## How we set the density of B2AsN (P-4m2) by changing the biaxial strain in the (001) plane

The question was at which biaxial strain in the (001) plane the density of B2AsN (P-4m2) would reach 4.735 g/cm³, within 0.010 g/cm³, and we answered it with GFN1-xTB calculations in tblite 0.8.0. Only the settings -2, -1, 0, +1 and +2 % are admissible for the calculations.

To begin with we ran at +2 %, and the result was 4.672 g/cm³. Since stretching a crystal usually lowers its density, and our value was too low, we went to 0 % next. It came out at 4.799 g/cm³. The linear estimate from the last two runs put the target at about +1.0 %, so we went to +1 %, the nearest available setting. That gave 4.735 g/cm³. That landed within the tolerance, which ended the search.

To keep track, we put all of those runs into one table, in the order we ran them.

```
strain (%),density (g/cm³)
2,4.672
0,4.799
1,4.735
```